Using PBE+rVV10L in VASP, we look for the number of layers that brings the minimum direct gap of SnSeS (P3m1) to 1.377 eV, with a tolerance of 0.030 eV. Before these calculations, all structures were relaxed with PBE+D3(BJ). The available settings are limited to 1, 2, 3 and 4 layers.

Our first try is at 2 layers, which gives 1.182 eV.

The result falls short of the target, but one point alone gives no direction. A second run at 1 layer yields 1.377 eV.

The result falls within the tolerance, so the search is finished after two runs.